The search looks among 13 lead-doped crystals for one with a substitution energy of 2.4 eV, to within 0.2 eV. Candidates are calculated one after the other with r2SCAN in the unnamed plane-wave code. The table below lists the distance to the site's neighbours of every candidate, taken from earlier calculations.

```
candidate    crystal structure                                                                 defect  mean distance to neighbours (Å)
ThGa2                   P6/mmm  Pb-doped, −0.75% biaxial strain in the (0001) plane, cell of 24 atoms                             2.58
Al4Ga2Sb5As               P3m1                                             Pb-doped, cell of 48 atoms                             2.91
AlRu                 CsCl type                                             Pb-doped, cell of 32 atoms                             2.79
MoBiF6                     R-3                                             Pb-doped, cell of 32 atoms                             2.45
GaAgO2                    R-3m                                             Pb-doped, cell of 52 atoms                             2.20
LiNb3O8                   Cmcm                                             Pb-doped, cell of 48 atoms                             2.34
InAgS2                    Fdd2      Pb-doped, −1% biaxial strain in the (110) plane, cell of 32 atoms                             2.81
Sc3InN                   Pm-3m                                             Pb-doped, cell of 35 atoms                             3.17
Pt2Bi3Sb                   R-3                                             Pb-doped, cell of 24 atoms                             2.88
ZnGa2O4                 spinel                                             Pb-doped, cell of 28 atoms                             2.26
Al3In                   I4/mmm                                             Pb-doped, cell of 32 atoms                             3.11
GaInBiAs                   R3m                                             Pb-doped, cell of 28 atoms                             2.88
ScB3O6                      C2                                             Pb-doped, cell of 40 atoms                             2.34
```

Among lead-doped crystals, a larger distance to the site's neighbours has mostly gone with a lower substitution energy in earlier results, and the search uses this as a guide.

The first candidate is Pb-doped Pt2Bi3Sb, with a substitution energy of 0.5 eV. Too low, so Pb-doped MoBiF6 is tried next, with a smaller distance to the site's neighbours of 2.45 Å. Its result is -0.5 eV. The result for Pb-doped MoBiF6 moved away from the target, against the rule of thumb, so the distance to the site's neighbours is not all that counts. The search continues. To bring the value up, a crystal with a smaller distance to the site's neighbours is chosen: Pb-doped GaAgO2, at 2.20 Å. It gives 4.3 eV. Too high, so Pb-doped LiNb3O8 is tried next, with a larger distance to the site's neighbours of 2.34 Å. Its result is 2.4 eV. This crystal is the one that was looked for, so the search ends after four runs.